Search among crystals of space group Fm-3m for a given formation energy

Of 14 crystals of space group Fm-3m, the one whose formation energy equals -1.84 eV/atom to within 0.10 eV/atom is to be identified. Calculations are done singly, with PET-MAD-S 1.6 using UPET 0.3.1.

The following table gives the known mean atomic mass of each candidate.

```
candidate  mean atomic mass (u)
ScTaPb2S6                  83.3
K2AgWBr6                   84.9
ScPb2PS6                   68.3
Na2ScInF6                  32.0
Na2ScAgF6                  31.3
SrGeF6                     34.3
Na2TlWF6                   54.8
Y6Tl2SiC                   98.2
Na2PbClF6                  40.3
K2AgWCl6                   58.3
K2AgWI6                   113.1
Cs2ScInI6                 118.7
KNa2InF6                   31.4
K6Br3N                     48.8
```

In earlier work on crystals of space group Fm-3m, crystals with a higher mean atomic mass have mostly shown a higher formation energy. The next candidate is chosen with this in mind.

Starting with Na2ScInF6, the result was -3.03 eV/atom. The result falls short of the target. The next candidate is therefore ScPb2PS6, whose mean atomic mass is higher at 68.3 u. Its result was -0.54 eV/atom. A linear estimate from the last two results placed the target at a mean atomic mass of about 49.3 u. The nearest candidate left was K6Br3N (48.8 u), which gave -1.03 eV/atom. Too high. Following the rule of thumb, SrGeF6 was chosen next for its lower mean atomic mass of 34.3 u, and it gave -3.32 eV/atom. The straight line through the two latest results met the target at a mean atomic mass of about 43.7 u, and Na2PbClF6, at 40.3 u, was the nearest candidate left. It gave -1.84 eV/atom. This identifies the crystal in question, and no further candidates were examined.